Memo: pressure needed to reach a target volume per atom for PbS (rock salt)

The task is to locate the pressure at which PbS (rock salt) reaches a volume per atom of 24.8 Å³, with a tolerance of 0.1 Å³. Calculations were done with r2SCAN in GPAW. Only the following settings can be checked: 0, 1.5, 3 and 4.5 GPa.

Starting at 0 GPa yields 26.6 Å³. The value so far is too high. Since pressure lowers the volume per atom, the next run moves to 1.5 GPa, which gives 25.9 Å³.

Drawing a straight line through the last two results puts the target near 3.9 GPa. At 4.5 GPa, the nearest setting available, the result is 24.8 Å³. Since this is within tolerance, the search ends after three runs.